## Setting the change in volume per atom of Ba2FeMoO6 (Fm-3m) by varying the pressure

The aim is a change in volume per atom of -2.123 % for Ba2FeMoO6 (Fm-3m), within 0.100 %. The pressure required is searched for with PBE in VASP 6.6.1. No settings other than 1.5, 3, 4.5 and 6 GPa were considered in the runs.

A first run at 6 GPa gives -3.895 %.

Since the value at the extreme setting was already too low, the search is limited to the settings on one side. 3 GPa is tried next and gives -2.062 %.

With this, the tolerance is satisfied. In total, two runs were made.

Interpolation between the runs places exactly -2.123 % at about 3.10 GPa.